### Finding the strain along [0001] under uniaxial stress that gives Mn3GaFe3Bi (P-6m2) the wanted density

Here's a search for the strain along [0001] under uniaxial stress at which Mn3GaFe3Bi (P-6m2) has a density of 9.398 g/cm³ (tolerance 0.009 g/cm³). All runs are PET-OMat-S, done in UPET. Only -3, -2, -1 and 0 % are available as settings for the runs, so intermediate values can't be checked directly.

Starting at 0 %, the result is 9.271 g/cm³. The current value is too low, and stretching a crystal usually lowers its density. That makes -1 % the sensible next step. It gave 9.340 g/cm³. The linear estimate from the last two runs is about -1.8 %. I used the nearest available setting, -2 %, and got 9.396 g/cm³. That's within the tolerance, so the search is done.